Searching crystals of space group P4/mmm for a target transverse speed of sound

This search covers 12 crystals of space group P4/mmm. The goal is a transverse speed of sound of 3.157 km/s within 0.090 km/s, and candidates are calculated one after another using PET-OMat-S in UPET 0.3.1.

The table below lists the mean nearest-neighbour distance of each candidate, taken from earlier calculations.

| candidate | mean nearest-neighbour distance (Å) |
|---|---|
| Nb5Cr4W | 2.71 |
| CuPd2Sn | 2.79 |
| ZrCoSi2 | 2.72 |
| MnNi6Pt5 | 2.61 |
| ReMoO6 | 1.89 |
| MgPt2W | 2.79 |
| Sr2MnCrO6 | 2.09 |
| Rb2GaTlCl6 | 2.82 |
| Ga2Cu | 2.56 |
| Mn3Fe13 | 2.44 |
| SrYFe2O5 | 2.13 |
| TaAlRu2 | 2.67 |

In earlier results for crystals of space group P4/mmm, candidates with a larger mean nearest-neighbour distance mostly showed a lower transverse speed of sound. That trend guides the selection here.

1. We start with SrYFe2O5. It gives 3.257 km/s.
2. That is above the target, so the next candidate should have a larger mean nearest-neighbour distance: Mn3Fe13, whose mean nearest-neighbour distance is 2.44 Å. It gives 3.172 km/s.

That meets the requirement, and this crystal is the one the search was after. The search took two runs.